Screening of crystals that contain silicon for a target minimum direct gap

The minimum direct gap of 13 crystals that contain silicon is computed candidate by candidate at the LDA level in Quantum ESPRESSO until a value of 4.3 eV within 0.2 eV is obtained. The crystal structures had been relaxed beforehand with PBEsol. The table below lists the previously known mean atomic mass of each candidate.

```
candidate    structure  mean atomic mass (u)
Hf2SiN4             Cc                    63
NaSi2N3         Cmc2_1                    20
MgSiO3            C2/c                    20
Si2GeN4           Imma                    26
Si3N4           P6_3/m                    20
SiSn       zinc blende                    73
SiGe          wurtzite                    50
Si3GeO8           C2/m                    24
SiC             P6_3mc                    20
SiGeO4          I4_1md                    27
SiBi12O20          I23                    87
LaNbSi2O8        I-4m2                    35
Si4SnC5            R3m                    29
```

Candidates are selected on the basis that, for crystals that contain silicon, earlier results mostly link a higher mean atomic mass with a smaller minimum direct gap.

The first candidate, SiSn, yields a minimum direct gap of 0.5 eV. Since this result is too low, a crystal with a lower mean atomic mass is selected next: NaSi2N3, with 20 u, which gives 4.3 eV. With this value, the target of 4.3 eV is reached, and this crystal was taken as the answer after two runs.